**Locating the pressure at which BaMgSe2 (R-3m) attains a target mean nearest-neighbour distance**

Using GPAW 26.7.0 at the PBEsol level, we search for the pressure at which BaMgSe2 (R-3m) attains a mean nearest-neighbour distance of 2.844 Å, to within 0.006 Å. The settings considered here are limited to 0, 2, 4 and 6 GPa.

A first run is performed at 0 GPa and gives 2.927 Å.
The result to date is too high. It is established that pressure usually brings the atoms closer together, so the search continues with 4 GPa, for which a value of 2.857 Å is obtained.
The last step moved in the right direction but not far enough, so the next run is at 6 GPa, further along. It gives 2.828 Å.
Although the results for the adjacent settings 4 GPa and 6 GPa enclose the target of 2.844 Å, neither is sufficiently close. The search therefore ends without a match, the best result being 2.857 Å for 4 GPa. Interpolating linearly gives an estimate of roughly 4.9 GPa.